At which strain along [001] under uniaxial stress does the minimum direct gap of Zr3HfO8 (P-4m2) come to 3.99 eV, within 0.01 eV? This was answered with PBEsol calculations in VASP. Runs were possible only at -2.4, -1.6, -0.8 and 0 %.

At -2.4 %, the first run gave 3.88 eV. Since the opening run sat at the edge of the available settings and came out too low, only one direction was left to search. -0.8 % followed and returned 4.07 eV. The last two results, joined by a straight line, pointed to about -1.47 %. The nearest setting was -1.6 %, which gave 3.99 eV. This was close enough to 3.99 eV to end the search. In total it took three runs.

Below is the full sequence of runs, given in the order they were performed.

| strain (%) | minimum direct gap (eV) |
|---|---|
| -2.4 | 3.88 |
| -0.8 | 4.07 |
| -1.6 | 3.99 |